This section searches 15 crystals of three elements for one whose volume per atom is 16.1 Å³, within 0.8 Å³. Each candidate is calculated separately with LDA in VASP.

The candidates and their known mean atomic mass are listed below.

| candidate | structure | mean atomic mass (u) |
|---|---|---|
| NaCdP | P6_3mc | 55.5 |
| ScTi6W | P-6m2 | 64.5 |
| Al4P3N | Amm2 | 26.9 |
| GaIn3N4 | P-43m | 58.8 |
| Ti2CN | R-3m | 30.4 |
| HgCdTe2 | P-4m2 | 142.1 |
| ZnSnN2 | Ima2 | 53.0 |
| ZrTa2C3 | P-3m1 | 81.5 |
| AgSbI4 | P3m1 | 122.9 |
| GaIn5N6 | P31m | 60.7 |
| Li2InCl5 | I4/m | 38.2 |
| GaCdCu | Pmmm | 81.9 |
| Sc4InN5 | R-3m | 36.5 |
| Ba2NCl | R-3m | 81.0 |
| In2AgSn | Cmmm | 114.1 |

The choice was guided by a trend found in earlier results for crystals of three elements: where the mean atomic mass is higher, the volume per atom is mostly larger as well.

For the first candidate, GaIn3N4, the volume per atom comes out as 14.0 Å³.

To raise the result, a candidate with a higher mean atomic mass is selected: ScTi6W (64.5 u), giving 16.4 Å³.

This crystal is therefore the one sought.